### Screening crystals of four elements for a specified Debye temperature

For 14 crystals of four elements, the aim was to find one with a Debye temperature of 337.88 K, within 20.00 K. The Debye temperature was obtained one candidate at a time, with PBEsol in VASP. For each candidate, the mean atomic mass, which was known beforehand, is given in the following table.

```
candidate    structure  mean atomic mass (u)
ScGaInN3          P3m1                 45.25
AlIn2As2P           Cm                 72.91
ZnSiSbAs    I2_12_12_1                 72.54
K3Mo2IO7      P6_3/mmc                 42.16
Rb2KVO8          I-42m                 32.41
ZnCd3Te2S2        Cmm2                 90.24
MgZnCd2Te4        P3m1                103.11
ZnCd2HgS4         Amm2                 77.38
NiIrSiGe          Pmm2                 87.91
AlGaInAs3         Imm2                 72.72
Y3Sc2InN6        P-3m1                 46.29
CaMg2CdTe4          Cm                 88.94
Mg4ZnCdO6        P-3m1                 30.92
Sc2InCuO4        P-6m2                 41.53
```

For crystals of four elements, a higher mean atomic mass has been found in earlier results to go mostly with a lower Debye temperature. The choice was guided by this.

1. The search was started with Y3Sc2InN6, which gave 626.51 K.
2. The result exceeded the target, and CaMg2CdTe4, whose mean atomic mass was 88.94 u, was chosen for its higher mean atomic mass. It gave 132.08 K.
3. By a linear estimate through the last two results, the target lies at a mean atomic mass of about 71.19 u. Among the remaining candidates, ZnSiSbAs is closest, at 72.54 u, and gave 309.25 K.

The search has been stopped without a match. From the results so far and the rule that guided the search, the wanted crystal should have a mean atomic mass between 46.29 u and 72.54 u, but none of the untried candidates falls in that range. The closest result was that of ZnSiSbAs, with 309.25 K.